### Using the biaxial strain in the (001) plane to bring the volume per atom of Ni4Si3Ge (Amm2) to a chosen value

We used VASP with r2SCAN to work out which biaxial strain in the (001) plane gave Ni4Si3Ge (Amm2) a volume per atom of 11.646 Å³, allowing 0.020 Å³ either way. Only the settings -0.75, 0, +0.75 and +1.5 % are admissible for the calculations.

Our first try was at +0.75 %, which came out at 11.900 Å³.

At this point the value was too high. We knew that stretching a crystal usually gives it more volume, so we moved to −0.75 %, which gave 11.652 Å³.

So we had hit the target within the tolerance and stopped.